The strain along [001] under uniaxial stress needed for a set effective hole mass of ZnGeN2 (Pna2_1)

Goal: the strain along [001] under uniaxial stress at which ZnGeN2 (Pna2_1) has an effective hole mass of 0.500 mₑ, within 0.004 mₑ. Calculations with PBEsol in VASP 6.6.1. Settings other than -1, 0, +1 and +2 % cannot be run.

Start at -1 %, giving 0.567 mₑ. Too high at the first run, which used the outermost setting. The next run therefore uses 0 % and gives 0.509 mₑ. The step went the right way but not far enough. +1 % gives 0.490 mₑ. The search ends with no setting in tolerance. The results for the neighbouring settings 0 % and +1 % bracket the target of 0.500 mₑ. 0 % comes closest, at 0.509 mₑ. Interpolating linearly between them gives about +0.5 %.